We screen 15 crystals that contain hafnium for an effective electron mass of 0.37 mₑ, within 0.03 mₑ, calculating one candidate after another with LDA in the unnamed code.

Each candidate's minimum direct gap, as obtained in earlier calculations, is given in the table.

| candidate | structure | minimum direct gap (eV) |
|---|---|---|
| HfSi2GeSn2N8 | Pm | 1.7 |
| LaHfAlPbO6 | F-43m | 3.2 |
| Zr3HfS8 | P-4m2 | 0.7 |
| ZrHfO4 | P-4m2 | 4.3 |
| BaCaHf2O6 | I4mm | 3.6 |
| SrCaHf4Sn2O12 | I4/mmm | 3.2 |
| Ba3HfO5 | I4/mcm | 2.7 |
| HfSiGe2O8 | Cmm2 | 2.5 |
| ZrHf2GeO8 | C2 | 3.1 |
| Ca2HfSnO6 | C2/m | 4.2 |
| HfSiGe2O8 | C2/m | 2.5 |
| BaHfTi2O7 | Imma | 2.6 |
| Zr3HfO8 | P4/mmm | 3.4 |
| BaHf2PbO6 | I4mm | 3.7 |
| HfSiC2 | P6_3mc | 1.0 |

In crystals that contain hafnium, earlier results link a larger minimum direct gap mostly to a larger effective electron mass. This trend guides which candidate comes next.

The effective electron mass of Ba3HfO5, the first candidate, comes out as 1.07 mₑ. Too high, so we move to a smaller minimum direct gap: Zr3HfS8, with 0.7 eV, gives 0.22 mₑ. A straight line through the last two results puts the target at a minimum direct gap of about 1.1 eV. Of those left, HfSiC2 comes nearest (1.0 eV) and gives 0.29 mₑ. A linear estimate from the last two results gives a minimum direct gap of about 1.3 eV. The closest remaining candidate, HfSi2GeSn2N8 at 1.7 eV, yields 0.32 mₑ. Too low, so we move to a larger minimum direct gap: HfSiGe2O8 (Cmm2), with 2.5 eV, gives 0.37 mₑ. This lies within tolerance, so this crystal is the one sought.